Aim: find the strain along [0001] under uniaxial stress at which the uniaxial stress of Al3AsPN (P3m1) reaches -2.42 GPa, within 0.40 GPa. Calculations with LDA in GPAW 26.7.0 answer this. Runs are possible only at -2.4, -1.2, +1.2 and +2.4 %.

First run at +1.2 %. Result: 1.96 GPa. The value so far is too high. Since more stretching needs more tensile stress, the next setting is -2.4 %. It gives -4.73 GPa. A linear estimate from the last two runs gives about -1.2 %. The run is made at -1.2 %, the nearest setting. Result: -2.38 GPa. This is close enough. The search stops.